At which pressure does the Fermi velocity of GdMgHgPt (F-43m) reach 7.080 ×10⁵ m/s, within 0.007 ×10⁵ m/s? I ran PBEsol+U calculations in VASP 6.6.1 to find out. These runs start from structures that PBE had already relaxed. For this check, the available settings are 0, 1.5, 3 and 4.5 GPa, so the answer has to come from one of those.

Run 1 at 0 GPa comes out at 6.987 ×10⁵ m/s. The value from the first run is too low, and that run used the end setting of the range. So the only settings worth trying are on the opposite side. With 3 GPa the result is 7.084 ×10⁵ m/s. That is within the tolerance, so the search stops here.